For VB2 (P6/mmm), where does the Fermi velocity hit 5.31 ×10⁵ m/s, to within 0.01 ×10⁵ m/s, as we vary the pressure? We find out with LDA in FLEUR. All crystal structures had been relaxed with PBEsol before these calculations were run. Now, runs can be done at 0, 5, 10 and 15 GPa, but not at any other setting.

We start at 0 GPa, which gives 5.01 ×10⁵ m/s. An extreme setting was tried first, and its value is too low. The search therefore moves to the remaining side, starting with 10 GPa, which yields 5.21 ×10⁵ m/s.

The linear estimate from the last two runs is about 15.0 GPa. We take 15 GPa, as close as we can get, which gives 5.30 ×10⁵ m/s. So we have hit the target of 5.31 ×10⁵ m/s within the tolerance, and it took three runs in total.